Volume per atom of AlIr (CsCl type) as a function of pressure

At which pressure does the volume per atom of AlIr (CsCl type) reach 13.05 Å³, within 0.01 Å³? We answer this with LDA calculations in SIESTA. Runs are only possible at the settings 0, 1.5, 3 and 6 GPa.

Starting at 0 GPa, the result is 13.12 Å³. Pressure lowers the volume per atom. With the value so far too high, the search continues at 3 GPa, which yields 12.98 Å³.

From a linear estimate the target lies at about 1.5 GPa. Running at the nearest setting, 1.5 GPa, yields 13.05 Å³. The search ends at 1.5 GPa with 13.05 Å³, matching 13.05 Å³, after three runs.